On the strain along [100] under uniaxial stress required for a given transverse strain of ScAlN2 (P4/mmm)

The aim is to find the strain along [100] under uniaxial stress at which the transverse strain of ScAlN2 (P4/mmm) equals 0.155 %, within a tolerance of 0.040 %. The calculations use PBEsol in VASP. The set of settings at which calculations were possible is limited to -2, -1, +1 and +2 %.

The starting point is +2 %, for which the calculation returns −0.349 %.
Given that the present result is too low, and given that a crystal that is stretched in one direction usually shrinks across it, the appropriate next setting is −1 %. It gives 0.183 %.
With this result inside the tolerance, the search is complete after two runs.